**The band gap of sheets that contain vanadium: picking a crystal that meets a target**

Let us find, among 10 sheets that contain vanadium, one whose band gap is 1.3 eV within 0.1 eV. We calculate the candidates one by one with r2SCAN+D3(BJ) in the unnamed code. Here is the mean nearest-neighbour distance of each candidate, taken from earlier calculations.

| candidate | form | mean nearest-neighbour distance (Å) |
|---|---|---|
| VMoO5 | 2 layers | 1.71 |
| VSnS4 | single layer | 2.43 |
| ZrHfV2Se8 | single layer | 2.57 |
| V2Se | 3 layers | 2.54 |
| VS2 | 2 layers | 2.34 |
| TaVS5 | 2 layers | 2.23 |
| V2MoO8 | single layer | 1.71 |
| V2O5 | single layer | 1.68 |
| TaVMoO8 | single layer | 1.75 |
| V2Pd3S8 | 3 layers | 2.18 |

Among sheets that contain vanadium, a larger mean nearest-neighbour distance has mostly gone with a smaller band gap in earlier results, which tells us where to look.

We start with VS2, which gives 0.0 eV.

This is too low, so a crystal with a smaller mean nearest-neighbour distance is chosen next: TaVMoO8, with a mean nearest-neighbour distance of 1.75 Å. It gives 1.8 eV.

Since the result exceeds the target, the next candidate has a larger mean nearest-neighbour distance. This is V2Pd3S8 (2.18 Å), which gives 1.3 eV.

So this crystal is the one we were looking for.